**Finding the biaxial strain in the (001) plane that gives AlRu (CsCl type) a chosen Fermi velocity**

Calculations with r2SCAN, run in VASP, can tell us at which biaxial strain in the (001) plane the Fermi velocity of AlRu (CsCl type) comes to 6.090 ×10⁵ m/s, within a tolerance of 0.020 ×10⁵ m/s. Only the following settings can be computed: -3, -1.5, 0, +1.5 and +3 %.

Starting at 0 %, the calculation returns 5.872 ×10⁵ m/s. The value is below the target, but from one run we cannot yet tell which way the setting should change. A second run at -1.5 % gives 5.979 ×10⁵ m/s. A linear estimate from the last two runs puts the target near -3.1 %. The nearest setting we can use is -3 %, and it yields 6.091 ×10⁵ m/s. This is close enough to the target of 6.090 ×10⁵ m/s, so the search stops after three runs.